### Pressure that gives CaSi (Cmcm) the wanted volume per atom

This run series determines the pressure at which the volume per atom of CaSi (Cmcm) reaches 21.08 Å³, within 0.10 Å³. Each run is a PET-OMat-S calculation in UPET 0.3.1. Calculations are restricted to the settings 0, 2, 4, 6 and 8 GPa.

At 0 GPa, the first run gives 23.79 Å³. The current value is too high. It is known that pressure lowers the volume per atom. The search therefore moves to 2 GPa, which gives 22.95 Å³.

The last two results define a straight line. This line meets the target at about 6.5 GPa. The next run uses the nearest setting, 6 GPa, and gives 21.64 Å³. A linear estimate from the last two runs puts the target near 7.7 GPa. The closest setting that can be used is 8 GPa. It gives 21.10 Å³. This value lies within the tolerance. The search is complete after four runs.

Each run of the workflow has one row in the table below. The rows keep the order of the runs.

| pressure (GPa) | volume per atom (Å³) |
|---|---|
| 0 | 23.79 |
| 2 | 22.95 |
| 6 | 21.64 |
| 8 | 21.10 |